The goal is an in-plane stress of −0.945 GPa for GaP (R-3m), give or take 0.200 GPa. The question is what biaxial strain in the (11-20) plane gets there. We use PBEsol calculations in the unnamed code to find out. Runs were possible at a fixed set of settings only. These were -1, -0.5, +0.5 and +1 %.

The search begins at +0.5 %, with a result of 0.898 GPa. The current value is too high. Here the physics helps, since more stretching needs more tensile stress. The next setting is therefore −1 %. It gives −1.868 GPa. Fitting a straight line to the last two runs gives about −0.50 %. So the next run is at −0.5 %. It gives −0.923 GPa. That is within the tolerance, and the search ends.